The band gap of BiSbTe3 (single layer) should come to 0.732 eV, within 0.020 eV. The biaxial strain in its plane that achieves this is sought with PBE+rVV10L in VASP. The crystal structures were relaxed beforehand with LDA. At 0, +0.8, +1.6 and +3.2 % a run is possible, and at no other setting.

Starting at 0 % yields 0.804 eV.

Already at an end of the range, the first run gave a value that is too high. That leaves settings on one side only. Next is +0.8 %, which gives 0.741 eV.

That is within the tolerance of the target, so the search ends.